Among 10 crystals of space group Pmm2, the search is for one with a density of 7.249 g/cm³ within 0.300 g/cm³, using AM05 calculations in VASP, one candidate at a time. Already known for all candidates, the mean atomic mass is listed below.

<table>
<tr><th>candidate</th><th>mean atomic mass (u)</th></tr>
<tr><td>In4BiSbP2</td><td>106.5</td></tr>
<tr><td>Ge7Sn</td><td>78.4</td></tr>
<tr><td>ZrHfSn2O8</td><td>52.9</td></tr>
<tr><td>Ge7Pb</td><td>89.5</td></tr>
<tr><td>TaNbRhRu5</td><td>110.3</td></tr>
<tr><td>TaNbCoRu5</td><td>104.8</td></tr>
<tr><td>FeCo2Pd3</td><td>82.2</td></tr>
<tr><td>AlGaPN</td><td>35.4</td></tr>
<tr><td>TaNbIrRu5</td><td>121.4</td></tr>
<tr><td>BaZr2GeO6</td><td>48.8</td></tr>
</table>

Guiding the choice is a trend seen in earlier results for crystals of space group Pmm2, where a higher mean atomic mass mostly goes with a higher density.

1. For ZrHfSn2O8, the first candidate, the density comes out as 4.294 g/cm³.
2. Too low. Next comes Ge7Sn, whose mean atomic mass is higher, at 78.4 u, and its result is 5.291 g/cm³.
3. With the result too low, Ge7Pb is chosen for its higher mean atomic mass of 89.5 u. It yields 5.880 g/cm³.
4. The last two results, joined by a straight line, point to a mean atomic mass near 115.3 u. Next is TaNbRhRu5, whose mean atomic mass of 110.3 u is closest, and it gives 12.898 g/cm³.
5. The value lies above the target, so the search turns to a lower mean atomic mass and takes TaNbCoRu5, at 104.8 u. This gives 12.617 g/cm³.

No remaining candidate has a mean atomic mass between 89.5 u and 104.8 u, which is where the results so far and the guiding rule put the wanted crystal. The search therefore ends without finding it. The nearest value was 5.880 g/cm³, obtained for Ge7Pb.